Out of 12 crystals that contain titanium, I looked for one with a longitudinal speed of sound of 5.3 km/s, within 0.2 km/s. Each candidate was calculated in turn using r2SCAN in the unnamed code.

For each of the candidates, the volume per atom is known from previous calculations. These values are given below.

| candidate | volume per atom (Å³) |
|---|---|
| TiMnCo4Sn2 (P4/nmm) | 13.6 |
| Ti2Co3PtIr2 (C2/m) | 13.0 |
| TiAlAg2 (P4/mmm) | 16.6 |
| Ti2NbCN2 (I4/mmm) | 10.1 |
| Ti3AlN4 (R-3m) | 9.2 |
| TiCu2Mo (Pmmm) | 13.7 |
| Sr2TiTaNi2As4 (C222) | 20.5 |
| HfTi2C3 (P-3m1) | 10.9 |
| TiTaRuW (F-43m) | 15.5 |
| TiO2 (rutile) | 10.4 |
| KTiS2 (P-3m1) | 20.7 |
| BaCaTi2O6 (Fm-3m) | 12.1 |

Among crystals that contain titanium, previous results show that the longitudinal speed of sound is mostly lower where the volume per atom is larger, so the choice was guided by the volume per atom.

I began with TiAlAg2, which gives 5.0 km/s. The result falls short of the target, so TiTaRuW was chosen for its smaller volume per atom (15.5 Å³). It gives 5.0 km/s. Since the result is too low, I moved to TiMnCo4Sn2, whose volume per atom is smaller at 13.6 Å³, and this gives 5.8 km/s. A linear estimate based on the last two results suggests a volume per atom of about 14.8 Å³. Of the remaining crystals, TiCu2Mo (13.7 Å³) lies nearest to this, and its result is 5.4 km/s. The result is within the tolerance of the target, which means this is the crystal being looked for. The search took four runs.